At which biaxial strain in the (110) plane does the density of Zr4HfN5 (I4/mmm) come to 8.365 g/cm³, within 0.010 g/cm³? This is determined by calculations with PET-OMat-S in UPET. Runs can only be made at the following settings: 0, +0.75, +1.5 and +2.25 %.

The first run, at +2.25 %, gives 8.175 g/cm³.

Status: the value is too low. It is known that stretching a crystal usually lowers its density. Setting +0.75 % lies on the side this indicates, and its result is 8.365 g/cm³. This agrees with the target within tolerance, which ends the search.